There are 11 crystals that contain indium to choose from. We look for one with a band gap of 1.62 eV, within 0.08 eV. The band gap is calculated with rSCAN in GPAW 26.7.0, one candidate at a time. Structure relaxation was done separately, with PBEsol.

The table below lists the candidates with their known mean atomic mass.

| candidate | mean atomic mass (u) |
|---|---|
| AlGaIn2P4 (P-42m) | 56.28 |
| GaIn2AsP2 (I-4m2) | 72.71 |
| GaInAs2 (P-4m2) | 83.60 |
| AlGaIn2Se6 (Cm) | 80.02 |
| Al2GaInP4 (P-42m) | 45.30 |
| InNiSb2 (P-4m2) | 104.26 |
| InCuSi2O6 (C2/c) | 33.05 |
| ScInN2 (Pmmn) | 46.95 |
| MnIn2SnTe4 (I-42m) | 114.21 |
| AlGaIn2Se6 (P-6m2) | 80.02 |
| AlInSbAs (Pmm2) | 84.62 |

We know something about crystals that contain indium from earlier results. When their mean atomic mass rises, their band gap mostly falls. So a candidate with a higher mean atomic mass likely has a smaller band gap.

The first candidate is GaIn2AsP2. Its band gap comes out as 0.88 eV.

This is too low. So we pick a crystal with a lower mean atomic mass: ScInN2, with 46.95 u. It gives 2.21 eV.

By a straight line through the last two results, we need a mean atomic mass of about 58.38 u. AlGaIn2P4 has 56.28 u, the nearest value left. Its result is 1.61 eV.

This is the crystal we were looking for. The search stops here.